A crystal is sought among 14 point defects in crystals that contain niobium whose change in volume per atom lies within 0.10 % of -0.75 %. The candidates are calculated in turn with PBE+D3(BJ), run in VASP 6.6.1. Values of distance to the site's neighbours, known from earlier calculations, are as follows for each candidate.

```
candidate   crystal structure                      defect  mean distance to neighbours (Å)
NbWSeS3                  P3m1                    16.7% As                             2.58
Nb2TeSe3                 P3m1                    16.7% Bi                             3.07
NbSeS                   P-6m2  Ta-doped, cell of 24 atoms                             2.47
Ta3NbS8                  C2/m                     6.25% P                             2.46
NbVW2S8                  Pmm2                    12.5% As                             2.68
NbSbS4                   P3m1  Ti-doped, cell of 24 atoms                             2.47
NbMo3S8                  Pmm2  In-doped, cell of 24 atoms                             2.56
Nb3VTe4Se4               P3m1                       25% I                             2.79
NbW2MoS8                   Cm                     6.25% P                             2.42
NbSeSBr2                 C2/m  Sb-doped, cell of 30 atoms                             2.53
NbMo3Se8                 Pmm2   S-doped, cell of 24 atoms                             2.41
TiNbTe2Se2                 Pm   P-doped, cell of 24 atoms                             2.42
NbWSe3S                  P3m1                    8.33% Bi                             2.96
TiNbMo2S8                P3m1  Sb-doped, cell of 36 atoms                             2.61
```

The choice is guided by a trend seen in earlier results for point defects in crystals that contain niobium: where the distance to the site's neighbours is larger, the change in volume per atom is mostly larger.

The calculation for Ti-doped NbSbS4, the first candidate, gives a change in volume per atom of -0.05 %. The value is too high. Moving to a smaller distance to the site's neighbours, we calculate S-doped NbMo3Se8, whose distance to the site's neighbours is 2.41 Å, and obtain -0.68 %. Since this value is within the tolerance of the target, the crystal is the one sought, found after two runs.